The question is at which biaxial strain in the (110) plane the density of Sc2AlN3 (I4/mmm) reaches 4.269 g/cm³, within 0.010 g/cm³. I answered it with LDA calculations in VASP. The available settings for runs are -2.4, -1.2, 0, +1.2 and +2.4 %, and no others.

I started at -1.2 %, which gives 4.414 g/cm³.
The value so far is too high. Since stretching a crystal usually lowers its density, the next run was +1.2 %, which gave 4.264 g/cm³.
The result is within the tolerance. The search is finished after two runs.